The question here is at which strain along [11-20] under uniaxial stress the volume per atom of TaSbSe2S2 (P-6m2) reaches 21.808 Å³, within 0.010 Å³, and we answer it with PBE+D3(BJ) calculations in VASP 6.6.1. Because runs can only be done at -1, -0.5, 0, +0.5 and +1 %, the question has to be settled at one of these settings.

A first run at -1 % comes out at 21.694 Å³. Our current value is too low. Physics points the way here: stretching a crystal usually gives it more volume. Following that, we moved to -0.5 % and obtained 21.749 Å³. A straight line through the last two runs reaches the target at about +0.04 %. The nearest available setting is 0 %, and it gives 21.806 Å³. With that, the result sits within the tolerance of the target, and the search closes after three runs.

For reference, all of these runs are collected here in the order in which they were made.

| strain (%) | volume per atom (Å³) |
|---|---|
| -1 | 21.694 |
| -0.5 | 21.749 |
| 0 | 21.806 |